**LaIO (P4/nmm): finding the share of La replaced by Y for a given lattice parameter a**

We seek the share of La replaced by Y at which LaIO (P4/nmm) has a lattice parameter a of 3.9203 Å (tolerance 0.0100 Å). The lattice parameter a is calculated with MACE-MPA-0+D3(BJ), using MACE. Calculations can only be run at the following settings: 0, 25, 50, 75 and 100 %.

At 25 % the result is 4.0740 Å. Too high, but the direction cannot be judged from one point. A second run at 75 % gives 3.9746 Å. Since the last step did not go far enough, 100 % is tried next, giving 3.9139 Å. That lies within the tolerance, and the search is complete after three runs.